Tuning the in-plane stress of LiFePO4 (Pnma) by biaxial strain in the (001) plane

The in-plane stress of LiFePO4 (Pnma) is to be brought to 1.82 GPa, within 0.20 GPa, by choosing the biaxial strain in the (001) plane. The calculations use UPET with PET-OMat-S. Calculations can be done at -1, -0.5, +0.5 and +1 % and at no other setting.

The first run, at +0.5 %, gives 0.89 GPa.

It is known that more stretching needs more tensile stress. With the current value too low, the search continues at +1 %, which yields 1.73 GPa. With this value the target of 1.82 GPa is met, and no further run is needed.